The minimum direct gap of BP (zinc blende) as a function of pressure

To pin down the pressure at which BP (zinc blende) had a minimum direct gap of 4.33 eV, within 0.01 eV, a series of G0W0@PBE runs was made in ABINIT 10.8.3. The atomic positions and cells came from an earlier relaxation with PBEsol. Only a fixed set of settings was available for the simulations: 0, 5, 10 and 20 GPa.

Starting at 0 GPa, the calculation returned 4.29 eV.

An extreme setting opened the search and produced a value below the target. The next step therefore went the only way left, to 5 GPa, where the result was 4.33 eV.

That settled it. The result lay within the tolerance, and two runs had been enough.